**Biaxial strain in the (0001) plane as a means of setting the minimum direct gap of Mg4Zn3O7 (R-3m)**

Calculations with r2SCAN+D4 in the unnamed plane-wave code are used to locate the biaxial strain in the (0001) plane at which the minimum direct gap of Mg4Zn3O7 (R-3m) reaches 2.735 eV to within 0.008 eV. All structures used here were relaxed beforehand with r2SCAN. Runs are limited to -1.2, 0, +1.2 and +2.4 %, and no intermediate settings are available.

At 0 %, the starting point, the result is 2.690 eV. As the result is too low and the direction of change is not yet known, a second calculation follows at +2.4 %. It yields 2.579 eV.

From the last two runs, a linear estimate puts the target at roughly -1.0 %. The run at -1.2 %, the nearest available setting, gives 2.737 eV. The result of 2.737 eV at -1.2 % is within the tolerance, which completes the search after three runs.